Search for a target minimum direct gap among crystals that contain tungsten

Which of 16 crystals that contain tungsten has a minimum direct gap of 1.303 eV, within 0.030 eV? To answer this, the minimum direct gap is computed with GFN1-xTB, using tblite 0.8.0, for one candidate at a time.

The following table summarizes the mean nearest-neighbour distance of the candidates, as obtained in earlier calculations.

| candidate | structure | mean nearest-neighbour distance (Å) |
|---|---|---|
| WMo3TeS7 | P3m1 | 2.466 |
| WMo3Se8 | Imm2 | 2.559 |
| W4Se7S | Cm | 2.494 |
| W2SeS3 | P2_1/m | 2.431 |
| W4Se7S | P3m1 | 2.503 |
| WMo4S10 | Cm | 2.442 |
| WMoSe4 | Pmma | 2.534 |
| W3MoSe4S4 | P3m1 | 2.469 |
| WMoSeS3 | Pm | 2.439 |
| W2SeS3 | Cm | 2.431 |
| W3SeS5 | Cm | 2.427 |
| W3MoSe2S6 | Imm2 | 2.434 |
| W3MoSe4S4 | Pm | 2.455 |
| W2MoS6 | Cm | 2.419 |
| W2SeS3 | R3m | 2.436 |
| WMoSe4 | P-6m2 | 2.547 |

For crystals that contain tungsten, earlier results show a general trend: where the mean nearest-neighbour distance is larger, the minimum direct gap is mostly smaller. This trend guides the choice. The search begins with W2MoS6, and the calculation gives 1.756 eV. The value exceeds the target. The next choice is W4Se7S (P3m1), which has a larger mean nearest-neighbour distance of 2.503 Å, and the calculation gives 1.383 eV. A linear estimate from the last two results suggests a mean nearest-neighbour distance of roughly 2.521 Å. The closest remaining candidate is WMoSe4 (Pmma) (2.534 Å), which yields 1.379 eV. Since the result is above the target, a crystal with a larger mean nearest-neighbour distance is chosen next. This is WMoSe4 (P-6m2), whose mean nearest-neighbour distance is 2.547 Å, and its result is 1.284 eV. Since this result is within the tolerance of the target value, the search among the candidates is complete.